Searching among crystals that contain phosphorus for a crystal with a given transverse speed of sound

I want to find, among 11 crystals that contain phosphorus, one with a transverse speed of sound of 4.364 km/s within 0.100 km/s. Each candidate is calculated separately with LDA in the unnamed code. The table lists the mean atomic mass, which I already have for all candidates.

```json
[
  {"candidate": "Al2AsP", "structure": "R3m", "mean atomic mass (u)": 39.96},
  {"candidate": "BiPS4", "structure": "I-4", "mean atomic mass (u)": 61.37},
  {"candidate": "Li3PSe3S", "structure": "Cm", "mean atomic mass (u)": 40.10},
  {"candidate": "Li3PSe4", "structure": "I-42m", "mean atomic mass (u)": 45.96},
  {"candidate": "Al2AsP", "structure": "P3m1", "mean atomic mass (u)": 39.96},
  {"candidate": "In4As3P", "structure": "P-43m", "mean atomic mass (u)": 89.38},
  {"candidate": "Ga2In2SbP3", "structure": "Cmm2", "mean atomic mass (u)": 72.97},
  {"candidate": "Ga2AsP", "structure": "R3m", "mean atomic mass (u)": 61.34},
  {"candidate": "InPS4", "structure": "I-4", "mean atomic mass (u)": 45.67},
  {"candidate": "B4P3N", "structure": "Cm", "mean atomic mass (u)": 18.77},
  {"candidate": "ScPO4", "structure": "I-4", "mean atomic mass (u)": 23.32}
]
```

In earlier results for crystals that contain phosphorus, the transverse speed of sound is mostly lower when the mean atomic mass is higher. This tells me which candidate to try. The first candidate is BiPS4. Its transverse speed of sound is 1.417 km/s. Since that falls short, I pick ScPO4, with the lower mean atomic mass of 23.32 u. Its result is 2.978 km/s. To bring the value up I need a lower mean atomic mass, so I calculate B4P3N (18.77 u) and find 7.323 km/s. Result of the search: none. With the rule I applied and the values obtained in three runs, the wanted mean atomic mass should be between 18.77 u and 23.32 u. I checked the untried candidates, and none of them has a mean atomic mass in that range. The nearest of the computed results belongs to ScPO4, at 2.978 km/s.